Which of the crystals of space group P-4m2 has the wanted bulk modulus?

Among 11 crystals of space group P-4m2, which one reaches a bulk modulus of 64.0 GPa within 5.0 GPa? The bulk modulus is calculated for a single candidate at a time, using PBEsol in VASP. From earlier calculations, the volume per atom of each candidate is already known, and the table below lists these values.

```
candidate    volume per atom (Å³)
InAlN2                       12.8
ScAl2Ga3N6                   11.5
GaBP2                        15.5
AlBN2                         8.1
Co2NF                        10.0
B2AsP                        12.6
TlCuTe2                      30.7
In3AgAs2Se2                  27.8
YGaN2                        14.4
Si5Ge3                       20.9
AlGa3Sb4                     28.8
```

Earlier results for crystals of space group P-4m2 show that those with a larger volume per atom mostly have a lower bulk modulus, and we use this to guide the choice.

We start with AlBN2, which gives 268.6 GPa.

The value is too high. TlCuTe2 has a larger volume per atom, namely 30.7 Å³, so it comes next, giving 45.7 GPa.

Drawing a straight line through the last two points, we expect the target at a volume per atom of roughly 28.8 Å³. AlGa3Sb4, with 28.8 Å³, is nearest among those left. Its result is 52.7 GPa.

Going by a linear estimate through the last two results, the target lies at a volume per atom near 25.7 Å³. Among the remaining crystals, In3AgAs2Se2 is closest with 27.8 Å³, and it gives 54.9 GPa.

The value is too low. Si5Ge3 has a smaller volume per atom, namely 20.9 Å³, so it comes next, giving 84.5 GPa.

The results so far and the rule that guided the search indicate that the crystal we are after should have a volume per atom between 20.9 Å³ and 27.8 Å³. None of the untried candidates falls in that range, so the search ends here without a match. The closest result was that of In3AgAs2Se2, at 54.9 GPa.